# Finding a crystal with a given minimum direct gap among films with (010) faces

The task is to find which of 16 films with (010) faces has a minimum direct gap of 1.521 eV, within 0.080 eV. For this, the minimum direct gap of one candidate after another is calculated with r2SCAN, using VASP. For each candidate, the mean nearest-neighbour distance has been calculated before. The values are as follows.

```
candidate,crystal structure,film,mean nearest-neighbour distance (Å)
SnSiO4(010),P2_12_12,7.4 Å,1.7428
Cd3Te2Se(010),Imm2,13.5 Å,2.7054
Al3AsPN(010),Imm2,3.7 Å,2.0754
CaLiN(010),Pnma,7.3 Å,2.0650
Cd3Se2S(010),Cmc2_1,3.7 Å,2.5099
SnPb4S5(010),Immm,11.6 Å,2.6751
Ta2O5(010),Pmmn,13.0 Å,1.9210
CaCd2C3N6(010),C2/m,10.7 Å,1.5011
CaAl2O4(010),P2_1/m,3.8 Å,1.9180
AlB2N3(010),Cc,4.0 Å,1.4706
AlGa2InP4(010),Cm,3.9 Å,2.3095
In3SbP2(010),Imm2,19.3 Å,2.5942
Nb2O5(010),Pmmn,19.5 Å,1.8593
ScAl5N6(010),C2/m,13.2 Å,1.9698
Ag2S(010),Cmcm,3.5 Å,2.3907
AlGa2As2P(010),Cm,5.9 Å,2.3778
```

Earlier results for films with (010) faces show that those with a larger mean nearest-neighbour distance mostly have a smaller minimum direct gap. This is used to guide the choice of the next candidate.

The first candidate is Nb2O5(010), for which a minimum direct gap of 2.217 eV is obtained. This result is too high, so a crystal with a larger mean nearest-neighbour distance is chosen next: Al3AsPN(010), whose mean nearest-neighbour distance is 2.0754 Å. It gives 1.619 eV. The value is too high. The next candidate is therefore AlGa2InP4(010), whose mean nearest-neighbour distance of 2.3095 Å is larger, and 2.413 eV is found for it. For AlGa2InP4(010), the result moved away from the target rather than towards it. It can be seen that mean nearest-neighbour distance is not the only thing that matters. The search is therefore carried on. A larger mean nearest-neighbour distance should bring the value down, so Cd3Te2Se(010) is chosen, with 2.7054 Å. Its result is 1.510 eV. The target, 1.521 eV, is met within the tolerance, so the search ends with this crystal after four runs.